We used VASP 6.6.1 with PBE to work out which biaxial strain in the (001) plane gave ScNiBi (half-Heusler) a density of 8.46 g/cm³, allowing 0.01 g/cm³ either way. Only the settings -2.4, -1.6, -0.8 and 0 % are admissible for the calculations.

We opened with a run at -2.4 %. It returned 8.74 g/cm³. At this point the value was too high. We knew that stretching a crystal usually lowers its density, so we moved to -0.8 %, which gave 8.55 g/cm³. A straight line through the last two runs reached the target at about -0.04 %. The nearest setting available was 0 %, and it gave 8.46 g/cm³. This was close enough to 8.46 g/cm³, so no further runs were needed.